Here it is shown how the biaxial strain in the (001) plane can be found at which the density of states near the Fermi level of MnN (I4/mmm) equals 0.51 states/eV per atom to within 0.01 states/eV per atom. Each run is a calculation with PBEsol in VASP 6.6.1. Calculations can be run only at the following settings: -1, 0, +1 and +2 %.

The first run is made at 0 %, and a value of 0.54 states/eV per atom is obtained.

This value is too high. From a single run it cannot be told in which direction to go, so a second run is made at +1 %. It gives 0.52 states/eV per atom. The difference from the target, 0.51 states/eV per atom, is now within the tolerance, so the search can be ended.